Finding the pressure that gives WSi2 (I4/mmm) a chosen lattice parameter a

The question here is at which pressure the lattice parameter a of WSi2 (I4/mmm) comes within 0.003 Å of 3.150 Å. I answered it with r2SCAN calculations in GPAW. My runs can be set up at 0, 5, 10 and 15 GPa and nowhere else.

My first run was at 0 GPa, and the result is 3.217 Å.

So far the value is too high. Since pressure usually shortens the lattice parameters, I moved to 5 GPa, which gives 3.193 Å.

The linear estimate from the last two runs is about 14.0 GPa. I used 15 GPa, the nearest setting available, and it gives 3.150 Å.

I accepted this value, since it lies within the tolerance, and made no further runs.